At which strain along [001] under uniaxial stress does the band gap of BaO2 (I4/mmm) reach 2.112 eV, within 0.004 eV? Calculations with PBEsol in CP2K 2026.2 answer this. Runs can be performed at -0.75, 0, +0.75 and +1.5 % and at no other setting.

First run: 0 %, with 2.058 eV.

Too low. One run gives no direction, so a second is made at +1.5 %: 2.111 eV. The result is within the tolerance, so the search stops here, after two runs.